ZrTiSi2 (Pmn2_1): setting the mean nearest-neighbour distance by varying the biaxial strain in the (001) plane

The question is at which biaxial strain in the (001) plane the mean nearest-neighbour distance of ZrTiSi2 (Pmn2_1) reaches 2.486 Å, within 0.005 Å. This is answered by calculations with PBE in VASP. Calculations can be carried out at -4.5, -3, -1.5 and 0 % only.

The initial run was done at 0 % and yields 2.545 Å.

The value so far is too high. Since stretching a crystal usually moves its atoms apart, the next run uses −1.5 %, which gives 2.524 Å.

The linear estimate based on the last two points is about −4.2 %. Since −4.5 % is the nearest setting that can be used, it was run next and yields 2.475 Å.

The results at −4.5 % and −1.5 % bracket the target. A run at −3 %, between the two, yields 2.499 Å.

No setting was found that meets the tolerance. The target of 2.486 Å lies between the results for the neighbouring settings −4.5 % and −3 %, but neither result falls within tolerance. The closest is −4.5 %, with 2.475 Å. A straight line between the two results reaches the target at about −3.8 %.